For MnAlGe (P4/nmm), we look for the thickness of a film with (100) faces that gives a density of states near the Fermi level of 0.77 states/eV per atom, to within 0.01 states/eV per atom. Each run is a PBE calculation in GPAW. We did not relax the structures with the same method: that step had already been done with PBEsol. Only the settings 3.8, 5.8, 7.7 and 9.6 Å are open to calculation, and no values in between can be tried.

Our first calculation is made at 9.6 Å. It gives 0.55 states/eV per atom.

An extreme setting was used first, and it produced a value below what we want. The search can only go one way from there. The next run, with 5.8 Å, gives 0.77 states/eV per atom.

The search is finished, since this value is close enough to 0.77 states/eV per atom. It took two runs.